**Tuning the minimum direct gap of Nb2O5 (C2/m) by strain along [100] under uniaxial stress**

To pin down the strain along [100] under uniaxial stress at which Nb2O5 (C2/m) had a minimum direct gap of 4.80 eV, within 0.01 eV, a series of HSE06@PBE runs was made in GPAW. Before these calculations, the crystal structures had been relaxed with PBEsol. Only a fixed set of settings was available for the simulations: -1, 0, +1 and +2 %.

At 0 %, the starting point, the result was 4.88 eV.

The value was above the target, but one run gave no direction, so the next was made at +2 %, giving 4.71 eV.

According to a linear estimate from the last two points, the target lay at about +0.9 %. The run at +1 %, the nearest setting, gave 4.80 eV.

This result fell within the tolerance, so no further runs were needed. In all, the search took three runs.

For reference, the runs appear below in the sequence in which they were performed.

```
strain (%)  minimum direct gap (eV)
0                              4.88
2                              4.71
1                              4.80
```